**Finding a target effective hole mass among crystals that contain germanium**

This entry searches 10 crystals that contain germanium for an effective hole mass of 2.762 mₑ, within 0.080 mₑ. Each candidate is calculated in turn with OFR2 in VASP. Below is the band gap for every candidate. These values were calculated earlier.

| candidate | structure | band gap (eV) |
|---|---|---|
| Nb4Co4Si3Ge | P-43m | 0.962 |
| Lu4GeSnTe2 | I-4 | 0.361 |
| Hf2SiGeO8 | I-4m2 | 4.950 |
| TiGeN2O | Cc | 2.696 |
| Be2SiGeP4 | I-4 | 0.945 |
| Be2SiGeAs4 | I-4 | 0.725 |
| Hf4PdPt3Ge4 | P-43m | 0.965 |
| Zr4PdPt3Ge4 | P-43m | 1.039 |
| Be2SiGeAs2P2 | P1 | 0.791 |
| HfGeO4 | I4_1/amd | 4.312 |

Within crystals that contain germanium, the effective hole mass is mostly larger where the band gap is larger. Earlier results show this trend. It guides which candidate comes next. The search starts with Be2SiGeAs4. The result is 0.215 mₑ. This is too low. A crystal with a larger band gap is next: Hf2SiGeO8, with 4.950 eV. It gives 2.717 mₑ. The search ends with this crystal, after two runs. Its result is within the tolerance.